### Tuning the density of Rb2Pd3Se4 (Fddd) by biaxial strain in the (001) plane

Which biaxial strain in the (001) plane gives Rb2Pd3Se4 (Fddd) a density of 5.63 g/cm³, within 0.01 g/cm³? Runs with MACE-MPA-0+D3(BJ) in MACE settle it. No setting other than -1.5, -0.75, 0, +0.75 and +1.5 % can be run.

Starting point: 0 %, giving 5.72 g/cm³. The value so far is too high. Since stretching a crystal usually lowers its density, the next setting is +1.5 %, which gives 5.63 g/cm³. That meets the target 5.63 g/cm³ within the tolerance. Search complete after two runs.